The aim here is to find the biaxial strain in the (001) plane at which CsF (rock salt) has a density of 4.662 g/cm³, within 0.010 g/cm³. The calculations use PBEsol in Quantum ESPRESSO 7.5. The available runs cover 0, +1, +2 and +3 %, and nothing in between or beyond.

At 0 %, the first result is 4.804 g/cm³. So far the result is too high. We know that stretching a crystal usually lowers its density, so the search moves to +2 %. That run gives 4.668 g/cm³. The run at +2 % gives 4.668 g/cm³, close enough to 4.662 g/cm³. That took two runs in total.